Target: density = 3.9 g/cm³ ± 0.1 g/cm³. Candidates: 8 crystals of space group P4/mmm. Method: PBE in the unnamed plane-wave code, one candidate per run.

The mean atomic mass of each candidate, known beforehand, is given in the table.

```
candidate  mean atomic mass (u)
Ti2CdPb                   103.8
Fe7Co4Pt3                  86.6
Lu2Ga8Co                   87.9
Fe7Co4Pd3                  67.6
CsLiCoF4                   39.3
ScPb2SbO6                  67.7
TaInSn2O6                  62.9
LuYSc2O6                   45.0
```

Rule from earlier results, limited to crystals of space group P4/mmm: a higher mean atomic mass mostly goes with a higher density. This rule guides the choice. The first candidate is ScPb2SbO6, with a density of 8.2 g/cm³. Since the value lies above the target, CsLiCoF4 is chosen for its lower mean atomic mass of 39.3 u. It yields 3.8 g/cm³. The tolerance is met, and this crystal is the one looked for. The search took two runs.